The goal here is to find, among 11 crystals that contain indium, a crystal with a minimum direct gap of 1.672 eV, within 0.060 eV. Each candidate is calculated separately with PBE+D3 in GPAW. From earlier calculations, the candidates have the following values of formation energy.

```
candidate        formation energy (eV/atom)
GaInSeS (P3m1)                       -0.596
AlGa2InAs4 (Pm)                      -0.349
AlInO3 (R32)                         -2.242
In2SeS (P6_3mc)                      -0.577
AlInS3 (R32)                         -0.882
GaInS2 (P-6m2)                       -0.657
AlIn2As3 (P3m1)                      -0.305
In4Se3S (P3m1)                       -0.559
Ga3InP4 (P-43m)                      -0.377
Ga3InN4 (P-43m)                      -0.308
InSe (P-6m2)                         -0.544
```

We can narrow the search with a trend seen in earlier results for crystals that contain indium: those with a higher formation energy mostly have a smaller minimum direct gap.

A first calculation for AlIn2As3 gives 0.163 eV. The value falls short of the target, so we go to a lower formation energy. For AlInS3 (formation energy -0.882 eV/atom), the result is 1.650 eV. That is close enough to 1.672 eV, and the search among the crystals is complete.